Our aim was to locate the thickness of a film with (100) faces at which Hf4CuAg (C2/m) has a density of states near the Fermi level of 1.153 states/eV per atom, allowing a deviation of 0.070 states/eV per atom, and we did this through a series of PBEsol calculations in GPAW. The set of settings we were able to run comprises 5.7, 11.3, 17 and 22.7 Å and nothing else.

The search opened with a run at 22.7 Å, which gave 0.995 states/eV per atom.

Since the first result was too low and had come from a setting at the edge of the range, every remaining candidate lay on a single side of it. The search moved to 11.3 Å, and this run gave 1.577 states/eV per atom.

The runs at 11.3 Å and 22.7 Å enclose the target, and a run at 17 Å, between the two, gave 1.161 states/eV per atom.

This lies within the tolerance, so the search ended here after three runs.